Goal: one of 14 crystals of space group R3m with a band gap of 0.641 eV, within 0.100 eV. Candidates are calculated singly with PBEsol in Quantum ESPRESSO 7.5. Before these calculations, I relaxed the crystal structures with PBE.

The candidates and their known mean atomic mass are as follows.

\begin{tabular}{lr}
\hline
candidate & mean atomic mass (u) \\
\hline
Zr2NiPtSn2 & 112 \\
Ge3Pb3C2 & 108 \\
ScZnInO4 & 41 \\
CdCoO2 & 51 \\
TiSiC2 & 25 \\
MgAlGaO4 & 26 \\
HfSiC2 & 58 \\
TiSnPb2O6 & 68 \\
ZrSiC2 & 36 \\
SrHfNi2Sb2 & 105 \\
Cd5Te4Se & 115 \\
ZnHg4S5 & 103 \\
In2TeC & 92 \\
MgMnTe2 & 84 \\
\hline
\end{tabular}

Earlier results for crystals of space group R3m show that those with a higher mean atomic mass mostly have a smaller value of band gap. I use this to choose the next candidate.

1. The search begins with HfSiC2. Its band gap is 1.211 eV.
2. Above the target. A crystal with a higher mean atomic mass comes next, MgMnTe2 with 84 u, giving 0.619 eV.

The result lies within the tolerance, so this crystal is the one sought.